Setting the strain along [110] under uniaxial stress to reach a chosen transverse strain in TiNbN2 (P4/mmm)

This section looks at the transverse strain of TiNbN2 (P4/mmm). We look for the strain along [110] under uniaxial stress where it equals 0.162 %, within 0.020 %. All runs use PBE in VASP. The runs are limited to -1, -0.5, +0.5 and +1 %.

The first result, at +0.5 %, is -0.076 %.

The value so far is too low. We know that a crystal that is stretched in one direction usually shrinks across it. So the next run used -1 %. It gave 0.158 %.

This is within the tolerance of the target, so the search ends.